This section asks what pressure brings the maximum atomic spin moment of MnS (NiAs type) to 2.67 μB. A tolerance of 0.04 μB applies, and the calculations use PBEsol in Quantum ESPRESSO 7.5. The accessible settings are limited to 0, 2.5, 5, 7.5 and 10 GPa.

The first setting tried is 0 GPa. It gives 3.09 μB. The first run used an extreme setting, and its value was too high. Only settings on one side therefore remain. The next run uses 5 GPa. It gives 2.45 μB. A linear estimate based on the two most recent runs gives about 3.3 GPa. The nearest setting available is 2.5 GPa, and the result there is 2.68 μB. The target of 2.67 μB is thus met within the tolerance. The search ends after three runs.